## Adjusting the biaxial strain in the (001) plane to set the in-plane stress of Cd7Te4Se2S (Cm)

The search concerned Cd7Te4Se2S (Cm): at which biaxial strain in the (001) plane would its in-plane stress be 0.3 GPa, within 0.1 GPa? It was carried out with SevenNet-0 in SevenNet. Only the settings -1.6, -0.8, +0.8 and +1.6 % were open to calculation.

The first run, at -1.6 %, gave -0.5 GPa.

So far the result had been too low. It is known that more stretching needs more tensile stress. The search therefore moved to -0.8 %, and this gave -0.3 GPa.

A straight line through the last two runs reached the target at about +1.60 %. The nearest available setting was +1.6 %, which gave 0.5 GPa.

A straight line through the two most recent runs met the target at roughly +1.00 %. Since +0.8 % was the nearest available setting, it was taken next. It gave 0.2 GPa.

This result met the target of 0.3 GPa within the tolerance, which ended the search after four runs.

For reference, every run of this search is collected below in chronological order.

```
strain (%),in-plane stress (GPa)
-1.6,-0.5
-0.8,-0.3
1.6,0.5
0.8,0.2
```